This search runs through 10 crystals that contain nickel to find a Debye temperature of 439.40 K, allowing 4.00 K. Calculations with PET-OMat-S in UPET 0.3.1 are done for one crystal at a time. The volume per atom of each candidate is known from earlier calculations and is listed below.

\begin{tabular}{lr}
\hline
candidate & volume per atom (Å³) \\
\hline
CoNiCuMo (I-4m2) & 12.0 \\
Al3CdNi12 (P4/mmm) & 11.7 \\
Zr2ZnInNi (Cmmm) & 18.4 \\
Fe2Ni3Pt3 (P4mm) & 13.0 \\
CoNiB2 (P4/mmm) & 7.8 \\
Ni2Ir2SiGe (P4mm) & 13.1 \\
CdNi4HgO8 (I-4m2) & 11.7 \\
Ni4PdPt3Si8 (Pm) & 13.8 \\
AlNiAgPt (Pmmm) & 14.3 \\
TaNi6W (P-6m2) & 12.1 \\
\hline
\end{tabular}

Among crystals that contain nickel, a larger volume per atom has mostly gone with a lower Debye temperature in earlier results. The choice of candidates follows this.

1. For the first candidate, Ni2Ir2SiGe, the calculated Debye temperature is 328.85 K.
2. Since the value is too low, the search moves to a smaller volume per atom. CoNiB2, with 7.8 Å³, gives 451.63 K.
3. The result exceeds the target. The next candidate should have a larger volume per atom, and Al3CdNi12, at 11.7 Å³, is chosen. It yields 440.87 K.

This is the crystal sought. The search ends after three runs.